The question is at which share of Mg replaced by Sn the density of MgZn3O4 (P3m1) reaches 4.988 g/cm³, within 0.050 g/cm³. We answer it with PBEsol calculations in VASP 6.6.1. For this question, only the settings 0, 33.3, 66.7 and 100 % are open to us in the runs.

We start at 66.7 % and obtain 5.629 g/cm³.

The result lies above the target. Since one run gives no direction, we probe at 100 % and get 5.938 g/cm³.

Since the result moved away from the target, we switch sides and run at 33.3 %, which yields 5.317 g/cm³.

Since the last step moved toward the target but fell short, we continue in the same direction to 0 %, which yields 4.979 g/cm³.

With this, the target of 4.988 g/cm³ is met within the tolerance, and the search stops.